**How the biaxial strain in the (001) plane sets the minimum direct gap of TiSi2O6 (C222)**

Our aim is a minimum direct gap of 4.015 eV for TiSi2O6 (C222), within 0.009 eV, by choosing the biaxial strain in the (001) plane. We find the right setting through PW91 calculations done with VASP 6.6.1. For this question, results are available only for 0, +1, +2 and +3 %.

At +3 %, the first calculation yields 3.997 eV.

Since the first run sat at an extreme setting and gave too low a value, only one direction is left to search. The next run used +2 %. It gave 4.043 eV. Between +2 % and +3 % there is no further setting to try, and the target of 4.015 eV sits between their results without either one being close enough. We therefore report +3 %, whose result of 3.997 eV is the closer one. If the value changed linearly between the two, the target would be reached at about +2.6 %.